Which of the crystals that contain zinc has the target minimum direct gap?

Among 10 crystals that contain zinc, we want one whose minimum direct gap comes to 1.767 eV, within 0.040 eV. Calculations run one candidate at a time with PBEsol in the unnamed code. Below is the volume per atom of each candidate, as found in earlier calculations.

| candidate | volume per atom (Å³) |
|---|---|
| Mg2Zn2CdSe5 (Imm2) | 24.936 |
| Zn2SeS (R3m) | 20.749 |
| Zn2AlCuS4 (I-42m) | 18.630 |
| MgZnCdO3 (Cm) | 13.077 |
| ZnAlInO4 (Imma) | 11.072 |
| Zn2BeSe2S (P3m1) | 19.577 |
| MgZn2Te3 (Cmc2_1) | 29.624 |
| Zn2SeS (I-42d) | 20.720 |
| ZnCd3Te2Se2 (P3m1) | 29.531 |
| Zn4SiSnO8 (I-4) | 12.308 |

Past results for crystals that contain zinc point the way: a larger volume per atom has mostly come with a smaller minimum direct gap, and the choice follows from that.

The search begins with Zn2SeS (R3m). Its minimum direct gap is 1.423 eV. That is too low, so a crystal with a smaller volume per atom is next: Zn2AlCuS4, whose volume per atom is 18.630 Å³. It gives 1.699 eV. Below the target. MgZnCdO3 has a smaller volume per atom, 13.077 Å³, and gives 0.816 eV. This time the rule of thumb did not hold: MgZnCdO3 took us further from the target. So the volume per atom is not all that matters here. The search goes on. To bring the value up toward the target, ZnAlInO4 was taken next for its smaller volume per atom of 11.072 Å³. The result was 2.133 eV. The linear estimate from the last two results is a volume per atom of about 11.629 Å³. We take Zn4SiSnO8, at 12.308 Å³ the nearest one left, and get 1.788 eV. That matches the target of 1.767 eV, and the search ends after five runs.